We want the biaxial strain in the (010) plane at which CaMgMo2N6 (Cm) has a band gap of 1.091 eV, give or take 0.006 eV. The runs below use HSE06@PBE in GPAW. Before these calculations, the structures had been relaxed with a different method, r2SCAN. You can't pick an arbitrary value here. Runs are possible only at -2, -1, 0, +1 and +2 %.

A first calculation at 0 % comes out at 1.122 eV.

Too high, but a single run doesn't show the trend. A second run at -1 % gives 1.093 eV. The result is within the tolerance around the target, which ends the search after two runs.